To find the pressure that gives Al3Ga3Bi2Sb3As (Cm) a lattice parameter a of 7.52 Å (within 0.01 Å), I ran GPAW with PBE at several settings. We can only run it at 0, 1.5, 3, 4.5 and 6 GPa.

I started at 0 GPa. That gave 7.59 Å. The value so far is too high. We know that pressure usually shortens the lattice parameters. So I tried 1.5 GPa next. It gives 7.52 Å. This lies within the tolerance of the target. The search took two runs.